Choosing a crystal with a set minimum direct gap from a group of crystals of three elements

The question was which of 12 crystals of three elements would reach a minimum direct gap of 1.16 eV, to within 0.09 eV. To answer it, the minimum direct gap was calculated for one candidate after another with r2SCAN+D3(BJ), using the unnamed plane-wave code. Before these calculations, all structures had been relaxed with PBE. The mean atomic mass of each candidate was already known and is listed in the following table.

```
candidate,mean atomic mass (u)
ZnHg2Se3 (C2),117
Ga3InP4 (Cm),56
K2BaSi4 (Ima2),47
ZnHg2Te3 (C2),142
Zr3SiO8 (Pmm2),36
ScAlN2 (C2),25
Zr3HfO8 (Pmm2),48
GaIn2N3 (Cm),57
ScGaN2 (C2),36
Li2PdO2 (Immm),30
MgZn7O8 (Pm),38
Zn2Cd3S5 (Cm),63
```

Since earlier results for crystals of three elements mostly paired a higher mean atomic mass with a smaller minimum direct gap, this was used to decide which candidate to try. First, ScAlN2 was calculated, giving a minimum direct gap of 2.39 eV. Since the result was above the target, I moved to a higher mean atomic mass and took Zn2Cd3S5 (63 u). This gave 1.76 eV. Because the result was too high, the search turned to a higher mean atomic mass. ZnHg2Se3, with a mean atomic mass of 117 u, gave 1.34 eV. A linear estimate from the last two results placed the target at a mean atomic mass of about 140 u. The nearest candidate left was ZnHg2Te3 (142 u), which gave 1.16 eV. This identified the crystal that had been sought, so no more candidates were checked.